Using rSCAN in GPAW, we compute the band gap of 14 crystals that contain sodium one by one until a candidate reaches 3.595 eV within 0.200 eV. The crystal structures come from a prior relaxation with PBEsol.

The candidates and their known mean atomic mass are as follows.

<table>
<tr><th>candidate</th><th>mean atomic mass (u)</th></tr>
<tr><td>NaNbO3 (R3c)</td><td>32.8</td></tr>
<tr><td>NaLu2AgO4 (I-4m2)</td><td>68.1</td></tr>
<tr><td>NaLiNb2O6 (R3)</td><td>31.2</td></tr>
<tr><td>Na2SnPbI6 (P4/mmm)</td><td>113.3</td></tr>
<tr><td>NaMgF3 (cubic perovskite)</td><td>20.9</td></tr>
<tr><td>Na4H3Cl (Pm-3m)</td><td>16.3</td></tr>
<tr><td>NaSi2N3 (Cmc2_1)</td><td>20.2</td></tr>
<tr><td>RbNa3 (Fm-3m)</td><td>38.6</td></tr>
<tr><td>NaYSe2 (R-3m)</td><td>67.5</td></tr>
<tr><td>NaGaSi2O6 (C2/c)</td><td>24.5</td></tr>
<tr><td>NaSn2As2 (R-3m)</td><td>82.1</td></tr>
<tr><td>NaTaN2 (R-3m)</td><td>58.0</td></tr>
<tr><td>NaLiBi2O6 (R3)</td><td>54.4</td></tr>
<tr><td>NaAgB2H8 (P3m1)</td><td>13.4</td></tr>
</table>

The choice of candidates follows a trend seen in earlier results for crystals that contain sodium. In these, a higher mean atomic mass usually comes with a smaller band gap. Our first calculation, for NaLu2AgO4, gives 0.862 eV. To bring the value up, we move to NaLiNb2O6, which has a lower mean atomic mass (31.2 u). Its result is 3.562 eV. This crystal fulfils the criterion, which concludes the search.